We want to find the share of As replaced by P at which InAs (zinc blende) has a volume per atom of 26.631 Å³, to within 0.080 Å³, using GFN1-xTB in tblite. The calculations can only be carried out at 0, 25, 50, 75 and 100 %, so the answer has to come from among these settings.

The first run, at 50 %, gives 27.255 Å³. This is too high, and a single run does not tell us which way to go, so a second run is made at 100 %. It gives 26.672 Å³. This lies within the tolerance of the target, so the search ends here, after two runs.